# Tuning the strain normal to the plane of Cu3Ag (Cu3Au type) by biaxial strain in the (001) plane

For Cu3Ag (Cu3Au type), we look for the biaxial strain in the (001) plane that gives a strain normal to the plane of −1.276 % within 0.300 %, using TPSS calculations in VASP 6.6.1. The setup permits runs at -2, -1, +1 and +2 %. No intermediate or further settings enter the calculation.

We start at −1 % and obtain 1.276 %. So far the value is too high. We know that a crystal that is stretched in a plane usually gets thinner across it. The next run therefore uses +2 % and returns −2.800 %.

From a linear estimate through the last two points, the target lies at about +0.9 %. At the nearest setting, +1 %, we find −1.429 %. This is close enough to the target of −1.276 %, and the protocol ends after three runs.